## Which of the crystals that contain gallium meets a set minimum direct gap

Among 14 crystals that contain gallium, we look for a minimum direct gap of 1.1 eV within 0.1 eV. Candidates are run one after another with mBJ in VASP. Structural relaxation was done separately, with PBEsol.

Each candidate's mean atomic mass is known beforehand and given below.

| candidate | mean atomic mass (u) |
|---|---|
| GaP (wurtzite) | 50 |
| ZnAlGaO4 (Imma) | 32 |
| Sc3AlGaN5 (Cm) | 30 |
| GaInO3 (R32) | 47 |
| Sc2GaInO6 (P-3m1) | 37 |
| Al3GaSb4 (Amm2) | 80 |
| AlGa2In3N6 (P31m) | 50 |
| ScAlGaInO6 (R3) | 35 |
| AlGaIn2O6 (P-6m2) | 42 |
| MgGa2O4 (spinel) | 33 |
| Zn2AlGa3O8 (R-3m) | 35 |
| AlGaInN3 (P3m1) | 42 |
| Ga2O3 (R-3c) | 37 |
| AlGa5N6 (Cm) | 38 |

For crystals that contain gallium, earlier results mostly pair a higher mean atomic mass with a smaller minimum direct gap. Candidates are picked with this in mind.

We start with AlGaInN3, which gives 1.8 eV. With the result too high, we turn to GaInO3, which has a higher mean atomic mass (47 u). Result: 3.8 eV. Contrary to the rule of thumb, GaInO3 moved further from the target. Mean atomic mass alone does not decide the outcome, and we carry on. With the result too high, we turn to GaP, which has a higher mean atomic mass (50 u). Result: 2.3 eV. The value lies above the target. Next is Al3GaSb4, whose mean atomic mass of 80 u is higher, and it gives 1.1 eV. Here the search ends, since this is the crystal that was looked for.